Finding the biaxial strain in the (0001) plane that sets the in-plane stress of Li8VO6 (R-3)

For Li8VO6 (R-3), the biaxial strain in the (0001) plane is adjusted until the in-plane stress comes to 3.46 GPa, within 0.40 GPa. The in-plane stress is calculated with SevenNet-0 in SevenNet 0.13.0. Runs are available only at -2, -1, +1 and +2 %.

Starting at +1 %, the calculation gives 1.78 GPa.

So far the result is too low. Because more stretching needs more tensile stress, the search moved to +2 %. That run gave 3.41 GPa. This is within the tolerance of the target, so the search stops.